The aim is to find which of 12 crystals that contain tellurium has a minimum direct gap of 2.365 eV, within 0.100 eV. The minimum direct gap is calculated for one candidate at a time with PBE0@PBE in GPAW. The crystal structures were relaxed beforehand with PBEsol, a different method from the one used for these values. The mean atomic mass of each candidate is already known and is listed below.

```
candidate    structure  mean atomic mass (u)
SnTeO4            Cmmm                 51.72
Be3CdTe4            Cm                 81.23
WTeO6            Fm-3m                 50.93
CaTe         rock salt                 83.84
Mg3CdTe4            Cm                 86.97
Zn3Cd3Te5Se         Cm                104.20
Mg7ZnTe2Se6       Amm2                 60.28
Cd5HgTe5S           Cm                119.39
Zn3CdTe4          P3m1                102.37
Bi2TeCl2O        P-4m2                105.41
Mg2Zn4Te3S3       P3m1                 65.76
MgCdTe2          I-42d                 97.98
```

In selecting candidates, use was made of the observation that crystals that contain tellurium with a higher mean atomic mass mostly have a smaller minimum direct gap, according to earlier results.

Starting with Zn3CdTe4, the calculated value is 2.514 eV.

The result lies above the target, so Bi2TeCl2O, whose mean atomic mass is higher at 105.41 u, is calculated next. It yields 2.408 eV.

Its value lies within the tolerance, and it is thus the crystal sought.